Which biaxial strain in the (010) plane gives KScSn2O6 (Pmm2) an in-plane stress of -3.272 GPa within 0.300 GPa? Runs with PET-OMat-S in UPET answer this. Runs are possible only at -1.5, -0.75, +0.75 and +1.5 %.

Run 1 at +0.75 %: 1.418 GPa. The value so far is too high. Since more stretching needs more tensile stress, the next setting is -1.5 %, which gives -3.076 GPa. The search is complete after two runs, as this result lies within tolerance.